### Biaxial strain in the (001) plane required for a target density in Ti2Ag (I4/mmm)

At which biaxial strain in the (001) plane does the density of Ti2Ag (I4/mmm) reach 6.63 g/cm³, within 0.01 g/cm³? This is answered with rev-vdW-DF2 calculations in CP2K 2026.2. The available settings are limited to -1, 0, +1 and +2 %.

Run 1 at 0 % yields 6.60 g/cm³. The result so far is too low, and stretching a crystal usually lowers its density. This points to -1 %, which gives 6.63 g/cm³. The target was 6.63 g/cm³. This result is within tolerance, and the search stops here.